### How the biaxial strain in the (001) plane must be set to reach the wanted minimum direct gap in Ba2YNbO6 (Fm-3m)

The minimum direct gap of Ba2YNbO6 (Fm-3m) is to be brought to 4.717 eV, within 0.008 eV, by choosing the biaxial strain in the (001) plane. Each run is an HSE06@PBE calculation in GPAW 26.7.0. The geometries used here come from relaxations with r2SCAN. We may carry out runs at 0, +0.8, +1.6 and +2.4 % and at no intermediate or additional settings.

Starting at 0 %, the calculation gives 4.880 eV. The first run, at the outermost setting, gave a value that is too high. With that, the search can only move in one direction. Next comes +0.8 %, with a result of 4.821 eV. A straight line through the last two runs reaches the target at about +2.21 %. The nearest available setting is +2.4 %, which gives 4.714 eV. This falls within the tolerance, which ends the search.